Strain along [110] under uniaxial stress as a handle on the volume per atom of TeO2 (P4_12_12)

So, for TeO2 (P4_12_12), we're looking for the strain along [110] under uniaxial stress where the volume per atom comes out at 14.08 Å³, within 0.02 Å³. Each run is a PBEsol calculation in VASP 6.6.1. Before guessing, remember that the setting can only be -3.6, -2.4, -1.2 and 0 %, because those are the runs we are able to do.

We start at -3.6 % and get 13.93 Å³. With the value too low, and given that stretching a crystal usually gives it more volume, the next setting to try is -1.2 %. It gives 14.25 Å³. If the change were linear, the target would be at about -2.5 %. Nearest to that is -2.4 %, and the run there gives 14.08 Å³. So we are within the tolerance of the target and can stop here.